The question here is which of 12 crystals that contain iron has a formation energy of -1.045 eV/atom to within 0.050 eV/atom. We calculate the formation energy candidate by candidate with PBE, using the unnamed code. We start from the mean nearest-neighbour distance values of the candidates, which earlier calculations have already provided.

<table>
<tr><th>candidate</th><th>structure</th><th>mean nearest-neighbour distance (Å)</th></tr>
<tr><td>Fe7Co4Pd3</td><td>P4/mmm</td><td>2.53</td></tr>
<tr><td>MnFePd</td><td>I4mm</td><td>2.57</td></tr>
<tr><td>Fe3Co4Ni2Ge3</td><td>P-3m1</td><td>2.47</td></tr>
<tr><td>TaFeO4</td><td>I-4m2</td><td>1.99</td></tr>
<tr><td>FeCuAuPt</td><td>Pmm2</td><td>2.67</td></tr>
<tr><td>Fe7NiB4</td><td>Amm2</td><td>2.12</td></tr>
<tr><td>Fe3Co4Ni2Si3</td><td>P-3m1</td><td>2.42</td></tr>
<tr><td>FeNi3</td><td>R-3m</td><td>2.50</td></tr>
<tr><td>FeCuC2O6</td><td>R-3</td><td>1.47</td></tr>
<tr><td>LiZnFe2As2</td><td>P4mm</td><td>2.42</td></tr>
<tr><td>CrFeAs</td><td>P-62m</td><td>2.39</td></tr>
<tr><td>Na3LiFe4S8</td><td>P1</td><td>2.33</td></tr>
</table>

In earlier results for crystals that contain iron, candidates with a larger mean nearest-neighbour distance mostly also had a higher formation energy, so we let the mean nearest-neighbour distance steer the search.

The first candidate is CrFeAs, with a formation energy of -0.086 eV/atom.

This is too high, so we turn to a crystal with a smaller mean nearest-neighbour distance: TaFeO4, whose mean nearest-neighbour distance is 1.99 Å. It gives -2.165 eV/atom.

Drawing a straight line through the last two points, we expect the target at a mean nearest-neighbour distance of roughly 2.21 Å. Fe7NiB4, at 2.12 Å, is the nearest of those remaining and gives -0.297 eV/atom.

Our results, together with the rule that guided the search, narrow the mean nearest-neighbour distance of the wanted crystal to a window from 1.99 Å to 2.12 Å. No untried candidate lies in that window, so the search ends here after three runs. The closest result was -0.297 eV/atom for Fe7NiB4.